Problem: which of 9 crystals of space group Pmm2 that contain carbon has a maximum instantaneous d-shell moment of 1.76 μB within 0.01 μB? The maximum instantaneous d-shell moment is calculated one candidate at a time with PBEsol+DMFT in w2dynamics 1.1.5 on the bands of Quantum ESPRESSO 7.5. Before the calculations reported here, each structure was relaxed using r2SCAN. The calculations assume a paramagnet at 600 K. The maximum lasting d-shell moment of each candidate is known from earlier calculations and is listed below.

| candidate | max. lasting moment of a d shell (μB) |
|---|---|
| Ta2WMoC4 | 0.079 |
| NbWSiC | 0.055 |
| TaMoC2 | 0.136 |
| Mo2AsC | 0.174 |
| TaMoCN | 0.000 |
| VWSiC | 0.215 |
| TiTaCN | 0.168 |
| WMoSiC | 0.095 |
| TaNbCN | 0.084 |

Among crystals of space group Pmm2 that contain carbon, a larger maximum lasting d-shell moment has in earlier results mostly gone with a larger maximum instantaneous d-shell moment. The choice of candidates follows this rule.

1. TaNbCN is calculated first. Its maximum instantaneous d-shell moment is 1.64 μB.
2. Too low. Next: Mo2AsC, with a larger maximum lasting d-shell moment (0.174 μB). Result: 1.76 μB.

The tolerance is met, and this crystal is the one looked for. The search took two runs.